### Tuning the minimum direct gap of ZnHgS2 (P6_3mc) through the pressure

This search concerns ZnHgS2 (P6_3mc). We want its minimum direct gap to come to 1.41 eV, within 0.01 eV, by choosing the pressure. Each setting is calculated with HSE06@PBE in GPAW. The atomic positions and cells had already been relaxed with r2SCAN. The runs are limited to 0, 1.5, 3 and 4.5 GPa.

At 0 GPa, the first run gives 1.36 eV.

The first run was made at an extreme setting. Its result was too low. That leaves only the settings on one side. The next choice is 3 GPa, which gives 1.46 eV.

A linear estimate from the last two runs points to about 1.5 GPa. We take the nearest setting, 1.5 GPa. The result is 1.41 eV.

The value lies within the tolerance. We stop after three runs.